At what share of Pb replaced by Ge does the lattice parameter a of PbO2 (rutile) come to 4.94 Å, within 0.03 Å? To answer this, we ran calculations with PBE in GPAW at a sequence of settings. The calculations could only be carried out at 0, 25, 50, 75 and 100 %, so the answer has to be read from these settings.

The search opened with a run at 75 %, which gave 4.65 Å.

The result lay too low. To learn which way to move, we ran a second calculation at 50 %, giving 4.81 Å.

From a linear estimate based on the last two runs we expected the target at about 30 %, so we ran at 25 %, the closest setting available, and obtained 4.94 Å.

The target of 4.94 Å is therefore met at 25 %, where the value is 4.94 Å, and three runs were needed to get there.